**Screening crystals of space group P-43m that contain tellurium for a wanted shear modulus**

This search goes through 12 crystals of space group P-43m that contain tellurium to find one with a shear modulus of 5.8 GPa, within 0.6 GPa. The shear modulus is calculated for one candidate at a time, using PBEsol in VASP. Earlier calculations give the mean nearest-neighbour distance for each candidate:

<table>
<tr><th>candidate</th><th>mean nearest-neighbour distance (Å)</th></tr>
<tr><td>Na3CaYTe4</td><td>2.995</td></tr>
<tr><td>Cd4TeSe3</td><td>2.667</td></tr>
<tr><td>ZnCd3Te4</td><td>2.708</td></tr>
<tr><td>Zn4Te3Se</td><td>2.535</td></tr>
<tr><td>Zn3CdTe4</td><td>2.660</td></tr>
<tr><td>NaLiZn3Te4</td><td>2.677</td></tr>
<tr><td>Cd4Te3S</td><td>2.659</td></tr>
<tr><td>Hg4Te3S</td><td>2.680</td></tr>
<tr><td>Hg4TeS3</td><td>2.599</td></tr>
<tr><td>MgMn3Te4</td><td>2.721</td></tr>
<tr><td>MgHg3Te4</td><td>2.805</td></tr>
<tr><td>Be3CdTe4</td><td>2.505</td></tr>
</table>

For crystals of space group P-43m that contain tellurium, earlier results suggest that the mean nearest-neighbour distance and the shear modulus tend to move in opposite directions: a larger mean nearest-neighbour distance mostly means a lower shear modulus. That guides which candidate to try.

We start with MgMn3Te4, which gives 10.5 GPa. The result is above the target, so we move to a larger mean nearest-neighbour distance and try MgHg3Te4, at 2.805 Å. It gives 12.9 GPa. MgHg3Te4 does not follow the rule of thumb: its result moved away from the target. So the mean nearest-neighbour distance is not everything, and we continue. To bring the value down, we choose a crystal with a larger mean nearest-neighbour distance, namely Na3CaYTe4 (2.995 Å). The result is 6.0 GPa. Na3CaYTe4 meets the target with 6.0 GPa, close enough to 5.8 GPa. That took three runs.